This section looks for the pressure at which the volume per atom of YAl2InN4 (Pmmm) is 11.434 Å³, within 0.020 Å³. All runs use PET-OMat-S in UPET. The accessible settings are limited to 0, 2.5, 5 and 7.5 GPa, and no intermediate values can be run.

The first run, at 0 GPa, gives 11.583 Å³. At this stage the value is too high. Given that pressure lowers the volume per atom, 2.5 GPa is the setting to try next, and it gives 11.431 Å³. This is within the tolerance of the target, and the search ends.